# Selecting from crystals that contain scandium by density

The search covers 10 crystals that contain scandium and seeks a density of 12.4 g/cm³, within 0.2 g/cm³, using SevenNet-l3i5 in SevenNet 0.13.0 for one candidate after another. Each candidate comes with a known mean atomic mass, given below.

| candidate | mean atomic mass (u) |
|---|---|
| LuScF6 (P2/m) | 41.7 |
| ScTaPb2O6 (P4/mmm) | 73.6 |
| LaScTa2O8 (Cm) | 56.1 |
| Sc2MnSe4 (spinel) | 65.8 |
| Sc2AlInO6 (P-6m2) | 32.8 |
| RbScO2 (P6_3/mmc) | 40.6 |
| ScAu2 (cubic Laves) | 146.3 |
| ScAlN2 (P4/mmm) | 25.0 |
| ScAlN2 (Cm) | 25.0 |
| Eu2Sc2As2C (P-6m2) | 79.4 |

Among crystals that contain scandium, a higher mean atomic mass mostly goes with a higher density, according to earlier results. The search uses this to choose candidates.

The first result, for RbScO2, is 4.5 g/cm³.

That is too low, so the next candidate has a higher mean atomic mass: ScAu2, with a mean atomic mass of 146.3 u. It gives 12.3 g/cm³.

With this match, the search concludes after two runs.